We look for the biaxial strain in the (001) plane at which Os2Si3 (Pbcn) has a volume per atom of 14.3 Å³, within 0.1 Å³, and run PET-MAD-S 1.6 calculations in UPET 0.3.1 to find it. For this question, the data set offers runs at -1.5, 0, +1.5 and +3 % and nowhere else.

A first run at 0 % returns 14.1 Å³. Because the value is too low and stretching a crystal usually gives it more volume, the search chooses +1.5 % next. That run returns 14.4 Å³. The result is close enough to the target, and no further run is needed.